For SnS2 (CdI2 type) I looked for the number of layers that gives a minimum direct gap of 1.671 eV, accepting a deviation of up to 0.003 eV. The calculations were done with rev-vdW-DF2 in VASP 6.6.1. The geometries come from an earlier relaxation with PBE+D3(BJ). Runs are available only at 1, 2, 3 and 5 layers.

Starting point: 3 layers, with a result of 1.665 eV. The value is below the target. With only one point I cannot tell which way to move, so I ran a second calculation at 2 layers, which gives 1.673 eV. That is within tolerance, so I stopped there.